Here we have 10 crystals that contain lanthanum. We want one whose volume per atom is 14.68 Å³, give or take 0.50 Å³. The runs use r2SCAN in VASP, one candidate at a time.

The known values of the mean atomic mass are these:

| candidate | structure | mean atomic mass (u) |
|---|---|---|
| La2YAl3O9 | P4/mmm | 39.44 |
| La2LuAlO6 | P4/mmm | 57.58 |
| SrLaCuO4 | I4mm | 50.58 |
| LaLuSc2O6 | Pm | 49.98 |
| LaYSe2 | P4/mmm | 96.44 |
| La4PtO8 | Cmmm | 67.59 |
| Ca3LaGe8 | P-4m2 | 70.02 |
| LaGe2 | I4/mmm | 94.72 |
| LaLuCu2Te2O2 | P4mm | 91.02 |
| LaGaNi4 | P-6m2 | 73.90 |

For crystals that contain lanthanum, earlier results link mean atomic mass and volume per atom. Where the mean atomic mass is higher, the volume per atom is mostly larger too. This helps us pick candidates.

The first candidate is LaYSe2. Its volume per atom comes out as 26.27 Å³.

This is too high. So we pick a crystal with a lower mean atomic mass: La2LuAlO6, with 57.58 u. It gives 13.03 Å³.

A linear estimate through the two most recent results gives a mean atomic mass of about 62.42 u. Of the candidates still available, La4PtO8 lies nearest at 67.59 u, and its result is 14.49 Å³.

With this crystal the search is complete.